For Ga2InAs3 (Imm2), we vary the pressure and calculate the lattice parameter b with PBEsol in GPAW 26.7.0 until it meets 12.213 Å, within 0.006 Å. Our setup supports runs at 0, 0.5, 1, 1.5 and 2 GPa only.

The first run, at 0 GPa, gives 12.334 Å. The value so far is too high. Since pressure usually shortens the lattice parameters, the search moves to 1 GPa, which gives 12.273 Å. The last two runs, joined by a straight line, point to roughly 1.98 GPa. At 2 GPa, the nearest available setting, the result is 12.217 Å. The result matches the target of 12.213 Å within the tolerance, and the search stops after three runs.